The question was at which share of Pt replaced by Pd the lattice parameter b of Cs2Pt3S4 (Fmmm) reached 10.83 Å, within 0.01 Å. We answered it with PBEsol calculations in VASP. The answer had to come from runs at 0, 33.3, 66.7 and 100 %. Those were the only settings allowed.

We started at 100 %. The result was 10.62 Å.

The first run had used the setting at one end of the range. Its result was too low. Only settings on one side were left. The next was 66.7 %. It gave 10.83 Å. This lay within the tolerance of the target, so we stopped.